The pressure needed for a target minimum optical phonon frequency in Nb2AlC (P6_3/mmc)

This search looks for the pressure at which the minimum optical phonon frequency of Nb2AlC (P6_3/mmc) hits 92.1 cm⁻¹ to within 0.8 cm⁻¹, using PET-MAD-S 1.6 as implemented in UPET. The setup allows runs at 0, 3, 6 and 12 GPa and at nothing in between.

The first run, at 0 GPa, gives 86.5 cm⁻¹.
With the first run at an end of the range and its value too low, there is just one side left to search. Next in line is 6 GPa, giving 90.5 cm⁻¹.
The last step went the right way but not far enough, so we go further, to 12 GPa. It gives 94.5 cm⁻¹.
The search ends without a match. The target of 92.1 cm⁻¹ lies between the results for 6 GPa and 12 GPa, which are neighbouring settings, but neither result is within the tolerance. The closer one is 6 GPa, with 90.5 cm⁻¹. A straight line between the two results reaches the target at about 8.4 GPa.